# Biaxial strain in the (0001) plane as a control parameter for the mean nearest-neighbour distance of TaMo3Se8 (P-6m2)

The aim here is to find the biaxial strain in the (0001) plane at which the mean nearest-neighbour distance of TaMo3Se8 (P-6m2) equals 2.5336 Å to within 0.0010 Å. The calculations use PBE+D3(BJ) as implemented in GPAW. Calculations are available only at -1.6, -0.8, 0, +0.8 and +1.6 %.

The initial run is made at +0.8 % and gives 2.5485 Å.

It is known that stretching a crystal usually moves its atoms apart. Given a result that is too high, the search continued with 0 %, which gave 2.5431 Å.

From a linear estimate through the last two points, the target lies at about -1.41 %. The next run therefore uses -1.6 % and gives 2.5331 Å.

The value falls within the tolerance, which ends the search after three runs.